## Adjusting thickness of a film with (110) faces to reach a target band gap in Ba3ZnN2O (P4/mmm)

This search looks for the thickness of a film with (110) faces that brings the band gap of Ba3ZnN2O (P4/mmm) to 0.700 eV within 0.020 eV. All runs use PBEsol in the unnamed code. At present, the calculations can be carried out at 5.7, 8.6, 11.5 and 14.4 Å only.

The search begins at 14.4 Å, which gives 0.284 eV. Too low at the extreme setting means the remaining settings are all on one side. The next run uses 8.6 Å and returns 0.439 eV.

The last change moved toward the target without reaching it, and 5.7 Å, further on, gives 0.698 eV. That is close enough to 0.700 eV, and the search stops after three runs.